Tuning the density of GeO2 (rutile) through the biaxial strain in the (001) plane

My goal was a density of 6.30 g/cm³ for GeO2 (rutile), within 0.02 g/cm³, by adjusting the biaxial strain in the (001) plane. I did the calculations in Quantum ESPRESSO at the PBEsol level. Any run I do has to be at one of -2, -1, 0, +1 and +2 %, as no other settings are possible.

I started at 0 % and got 6.13 g/cm³. The last result was too low, and since stretching a crystal usually lowers its density, −1 % was the sensible next setting. That run gave 6.22 g/cm³. A linear estimate from the two latest runs gives about −1.9 %. The nearest available setting is −2 %, and there the result was 6.30 g/cm³. This is close enough to 6.30 g/cm³, and the search ended with that run.